The target is a volume per atom of 26.805 Å³ for Zn2TeSe (R3m), within 0.030 Å³, and the setting to find is the biaxial strain in the (0001) plane. The runs used PET-OMat-S in UPET 0.3.1. Runs are possible only at 0, +0.5, +1 and +1.5 %.

At 0 %, the first run gives 26.595 Å³. The value so far is too low. Since stretching a crystal usually gives it more volume, the next run was +1 %, which gave 26.980 Å³. A linear estimate through the last two runs gives about +0.55 %. +0.5 % is the nearest setting there, with 26.789 Å³. That is within the tolerance of the target, so the search ends here.